# The change in volume per atom of chlorine-doped crystals and a search for a set value

There are 9 chlorine-doped crystals to choose from. We want one with a change in volume per atom of 0.4 %, give or take 0.1 %. We calculate one candidate at a time with r2SCAN in the unnamed code.

For each candidate, the distance to the site's neighbours is already known from earlier calculations. The table shows these values.

\begin{tabular}{lrrr}
\hline
candidate & crystal structure & defect & mean distance to neighbours (Å) \\
\hline
ZnCuO2 & P3m1 & Cl-doped, cell of 36 atoms & 2.39 \\
PbSe2 & I4/mcm & Cl-doped, cell of 24 atoms & 2.96 \\
CdGeP2 & I-42d & Cl-doped, cell of 32 atoms & 2.77 \\
MgZnSe2 & P3m1 & Cl-doped, cell of 36 atoms & 2.70 \\
Cd3SeS2 & P3m1 & Cl-doped, cell of 24 atoms & 2.78 \\
VAg3O4 & C2/c & Cl-doped, cell of 32 atoms & 2.27 \\
Ga2TeS2 & I4\_1md & Cl-doped, cell of 30 atoms & 2.87 \\
AgBr & wurtzite & Cl-doped, cell of 48 atoms & 2.60 \\
BaSrTa2O6 & P4/mmm & Cl-doped, cell of 40 atoms & 2.34 \\
\hline
\end{tabular}

I used a trend from earlier results for chlorine-doped crystals. In these, a larger distance to the site's neighbours mostly comes with a smaller change in volume per atom. First we calculate Cl-doped CdGeP2. It gives 1.8 %. The result is above the target. The next candidate should have a larger distance to the site's neighbours. We choose Cl-doped PbSe2, at 2.96 Å. It gives 0.4 %. This is within the tolerance of the target. So this is the crystal we were looking for.